We searched 12 crystals that contain tungsten for a density of states near the Fermi level of 0.08 states/eV per atom within 0.02 states/eV per atom, calculating one candidate at a time with PBE in VASP. These calculations use structures relaxed with LDA. Listed below is the mean atomic mass of each candidate, already known:

```
candidate  structure  mean atomic mass (u)
TaWCN         Pmn2_1                    98
WMo4            I4/m                   114
AlCoW         P3_112                    90
CoW3           Fm-3m                   153
ZrTiW2Si4       Pmm2                    77
ZrWSiN           R3m                    79
WMoSi4          C2/m                    65
TiNbW2Si4       Pmm2                    78
TaWC2           R-3m                    97
W4N3          I4/mmm                   111
HfWN2          P-6m2                    98
NbWCN         Pmn2_1                    76
```

Earlier results show that, for crystals that contain tungsten, the density of states near the Fermi level is mostly higher when the mean atomic mass is higher. This guides which candidate comes next. For CoW3, the first candidate, the result is 0.99 states/eV per atom. Above the target, hence ZrTiW2Si4 next, whose mean atomic mass of 77 u is lower. Result: 0.41 states/eV per atom. Too high. Next is WMoSi4, with the lower mean atomic mass of 65 u, giving 0.08 states/eV per atom. The result is within tolerance, so this is the crystal sought, and the search ends after three runs.